How to tune the lattice parameter b of Rb2Sn2I3Cl3 (Pmmm) through the pressure

Here we search for the pressure that gives Rb2Sn2I3Cl3 (Pmmm) a lattice parameter b of 5.97 Å, to within 0.01 Å. The calculations are done with PET-OMat-S, using UPET. Only the following settings are open to us for calculations: 0, 0.5, 1 and 2 GPa. Any answer must come from one of these.

To start, we run the calculation at 0 GPa. It gives 6.03 Å.

At this point the result is too high. Here a basic fact helps us: pressure usually shortens the lattice parameters. Following it, we choose 0.5 GPa for the next run and obtain 5.97 Å.

That result lies within the tolerance, and we can stop here. The search took two runs.